Which of 13 crystals of three elements has a volume per atom of 22.63 Å³, within 0.70 Å³? The volume per atom is computed one candidate at a time with PBEsol in the unnamed plane-wave code.

Each candidate's mean atomic mass is known in advance:

| candidate | structure | mean atomic mass (u) |
|---|---|---|
| ZnBrF | R3m | 55 |
| Al3Ga5As8 | R3m | 64 |
| Ga2PN | R3m | 46 |
| GaIn3N4 | P3m1 | 59 |
| CsC2O2 | I4/mmm | 38 |
| GeSn3O8 | Immm | 46 |
| Ga8Sb3P5 | I-4m2 | 67 |
| HfTeS | P3m1 | 113 |
| CsPbBr3 | I4/mcm | 116 |
| CaMg2Bi2 | P-3m1 | 101 |
| Zr2AlC | P6_3/mmc | 55 |
| Mg3SiO | Pm-3m | 23 |
| Ca2FeH6 | Fm-3m | 16 |

The choice uses a trend from earlier results for crystals of three elements: where the mean atomic mass is higher, the volume per atom is mostly larger too. First candidate GaIn3N4, result 14.45 Å³. Too low. A higher mean atomic mass should help, so the next candidate is CaMg2Bi2, with a mean atomic mass of 101 u. It gives 29.50 Å³. Too high. A lower mean atomic mass should help, so Ga8Sb3P5 (67 u) comes next and yields 23.06 Å³. It matches 22.63 Å³, which ends the search after three runs.